**Selection of a candidate from crystals that contain lithium on the basis of band gap**

We sought, among 13 crystals that contain lithium, a crystal with a band gap of 7.88 eV, within 0.20 eV. The band gap was calculated for one candidate at a time with PBE0@PBE in GPAW. The structures employed here were taken from earlier relaxations performed with PBE. The mean atomic mass of each candidate is already known and is listed below.

```
candidate   structure  mean atomic mass (u)
LiTaO3           R-3c                 47.18
LiAgGeO3         Pmm2                 39.24
Li2AlGaO4        C2/m                 21.82
LiPS3            C2/m                 26.82
LiZnF3           Cmcm                 25.86
LiTaNbAgO6         R3                 48.47
LiCl         wurtzite                 21.20
Na2Li2B2O5         P1                 14.68
LiInSe2          R-3m                 69.93
Li2CO3           C2/c                 12.31
LiTaO3            R-3                 47.18
NaLiBrCl          R3m                 36.32
LiNbO3            R-3                 29.57
```

For crystals that contain lithium, earlier calculations indicate that the band gap is mostly smaller where the mean atomic mass is higher. This relation informed the order in which candidates were examined.

The first candidate is LiPS3, for which the band gap comes out at 3.57 eV. Being below the target, this result points to a lower mean atomic mass. Li2CO3, with 12.31 u, was therefore calculated next and gives 8.04 eV. The search thus ends with this crystal, whose value agrees with the target of 7.88 eV within the tolerance.